The task is to find the pressure at which the lattice parameter c of GaN (wurtzite) reaches 5.189 Å, within 0.004 Å. Calculations with PBEsol+D3(BJ) in GPAW answer this. Calculations are available only at 0, 4, 8 and 12 GPa.

The search starts at 0 GPa. The result is 5.221 Å.

A result that is too high calls for a change of setting. The change is chosen because pressure usually shortens the lattice parameters. 4 GPa is taken next. It yields 5.189 Å.

The result matches the target of 5.189 Å within the tolerance. No further run is needed.